# Screening crystals that contain aluminium for a target effective hole mass

My aim is a crystal among 14 crystals that contain aluminium with an effective hole mass of 0.78 mₑ, give or take 0.03 mₑ. I run LDA calculations in CP2K for one candidate after another. Before these calculations, the structures had been relaxed with PBEsol. Earlier calculations already provide the band gap of each candidate. I list these values here.

```
candidate,band gap (eV)
LaYAl2O6 (P4/mmm),2.960
Al3In2As5 (R3m),0.578
Ga3AlN4 (Pm),2.404
Al3GaAsP3 (R3m),1.359
YAl2InN4 (Pmm2),1.009
YSc2Al3N6 (C2),0.734
Ga3AlN4 (P3m1),2.325
Sc2AlGaInN5 (C2/m),0.858
Al2Ga4SbAs4P (C2),0.493
Al5As4P (I-4),1.522
YAlO3 (Imma),4.286
Sc2AlN3 (Cmc2_1),0.685
Sc2AlInSe6 (R3),0.607
Y2Al3BN6 (Cm),2.062
```

I used a trend from earlier results for crystals that contain aluminium. Those with a larger band gap mostly also have a larger effective hole mass.

First I calculated Ga3AlN4 (Pm), and the effective hole mass is 0.56 mₑ. Since the result is too low, I moved to LaYAl2O6, whose band gap is larger at 2.960 eV. The result is 0.80 mₑ. With this result, I have found the crystal I was looking for, after two runs.